Crystals of space group P4/nmm screened by density of states near the Fermi level

Task: among 11 crystals of space group P4/nmm, find one with a density of states near the Fermi level of 0.546 states/eV per atom, within 0.010 states/eV per atom. The density of states near the Fermi level is calculated one candidate at a time with PBEsol in ABINIT. Earlier calculations give the volume per atom of each candidate:

| candidate | volume per atom (Å³) |
|---|---|
| LaAgPb2 | 26.760 |
| LaAl2Ag | 21.105 |
| TaVN | 11.343 |
| HfAu | 18.812 |
| SiSnS | 19.974 |
| NaFeAs | 17.100 |
| CaNiBN | 11.449 |
| LaNiBN | 12.635 |
| TaMoN | 12.137 |
| AlNiBN | 9.194 |
| HfAg | 18.803 |

For crystals of space group P4/nmm, a larger volume per atom has mostly come with a higher density of states near the Fermi level in earlier results, and the choice uses this.

The first candidate is AlNiBN. Its density of states near the Fermi level comes out as 0.175 states/eV per atom.

The last result is below the target, so the search moves to a larger volume per atom. LaAl2Ag, with 21.105 Å³, gives 0.436 states/eV per atom.

A straight line through the last two results puts the target at a volume per atom of about 26.125 Å³. Closest among those left is LaAgPb2 (26.760 Å³), which gives 0.538 states/eV per atom.

This is the crystal that was looked for.